The search covers 10 films with (010) faces for an ionisation energy of 5.27 eV, within 0.07 eV. Each candidate is run separately with optB88-vdW in CP2K 2026.2. Before these calculations, the crystal structures had been relaxed with PBEsol. Each candidate's band gap, taken from earlier calculations:

```json
[
  {"candidate": "Ge2Sb2Te5(010)", "crystal structure": "Cm", "film": "12.0 Å", "band gap (eV)": 0.346},
  {"candidate": "TiPdSi2(010)", "crystal structure": "Pmc2_1", "film": "4.8 Å", "band gap (eV)": 0.198},
  {"candidate": "KCSN(010)", "crystal structure": "–", "film": "13 Å, S at the surface", "band gap (eV)": 4.104},
  {"candidate": "K4SeC4S3N4(010)", "crystal structure": "–", "film": "13 Å, Se at the surface", "band gap (eV)": 3.976},
  {"candidate": "MgZn3O4(010)", "crystal structure": "Cm", "film": "8.1 Å", "band gap (eV)": 1.739},
  {"candidate": "Ga2Se3(010)", "crystal structure": "Cc", "film": "5.8 Å", "band gap (eV)": 1.407},
  {"candidate": "BaH2(010)", "crystal structure": "Pnma", "film": "8.2 Å", "band gap (eV)": 2.598},
  {"candidate": "Sc2AlIn2N5(010)", "crystal structure": "Imm2", "film": "4.5 Å", "band gap (eV)": 0.989},
  {"candidate": "HfTiO4(010)", "crystal structure": "Pc", "film": "5.3 Å", "band gap (eV)": 3.822},
  {"candidate": "Si2GeC(010)", "crystal structure": "Cm", "film": "3.4 Å", "band gap (eV)": 0.914}
]
```

Among films with (010) faces, those whose band gap is larger have mostly shown a higher ionisation energy in earlier results. The search uses this as a guide.

First up is Sc2AlIn2N5(010), at 4.50 eV.

The result is too low. Next comes MgZn3O4(010), whose band gap is larger (1.739 eV). It gives 6.16 eV.

From the last two results, a straight line points to a band gap near 1.337 eV. Ga2Se3(010) is nearest among those left, with 1.407 eV, and gives 5.65 eV.

Outcome: none. By the search rule and the results so far, the band gap should lie between 0.989 eV and 1.407 eV. No remaining candidate has a band gap in that interval. The nearest value came from Ga2Se3(010) (5.65 eV).